# Thickness of a film with (100) faces needed for a given ionisation energy in SiO2 (rutile)

For SiO2 (rutile), the aim is to locate the thickness of a film with (100) faces at which the ionisation energy equals 9.76 eV within 0.02 eV. The runs below were done with HSE06@PBE in GPAW 26.7.0. The geometries are taken from an earlier relaxation carried out with PBE. Calculations for this entry are available only at 6.3, 10.6, 14.8 and 19 Å.

The first run, at 6.3 Å, gives 10.09 eV. Too high at the extreme setting, so the next run moves inward. At 10.6 Å the result is 9.98 eV. The last step went the right way but not far enough, so the next run is at 19 Å, further on, and gives 9.76 eV. This meets the target of 9.76 eV within the tolerance, and the search is complete.